**Selection among crystals with the rock-salt structure of a crystal with a prescribed mean nearest-neighbour distance**

One of 11 crystals with the rock-salt structure with a mean nearest-neighbour distance of 3.0571 Å, within a tolerance of 0.0400 Å, is sought. The candidates are calculated in turn with PET-OMat-S, using UPET 0.3.1.

The mean atomic mass of each candidate is already known and is listed in the table below.

```
candidate  mean atomic mass (u)
BP                         20.9
GeSb                       97.2
ErSb                      144.5
RuSi                       64.6
AlN                        20.5
ScAs                       59.9
AlP                        29.0
GaP                        50.3
PbTe                      167.4
HgTe                      164.1
NiS                        45.4
```

For crystals with the rock-salt structure, a higher mean atomic mass has mostly been found to go with a larger mean nearest-neighbour distance in earlier results, and the choice of the next candidate is guided accordingly. The first candidate is ScAs, for which a mean nearest-neighbour distance of 2.7456 Å is obtained. A crystal with a higher mean atomic mass is needed because the last value is too low. The choice falls on RuSi (mean atomic mass 64.6 u), which gives 2.4440 Å. The result for RuSi moved away from the target, contrary to the rule of thumb, so the mean atomic mass evidently does not account for everything. The search is continued. To raise the result, a crystal with a higher mean atomic mass is required, and ErSb, with 144.5 u, is selected. It gives 3.0779 Å. The result lies within the tolerance of the target, so this is the crystal that was looked for, and the search is concluded after three runs.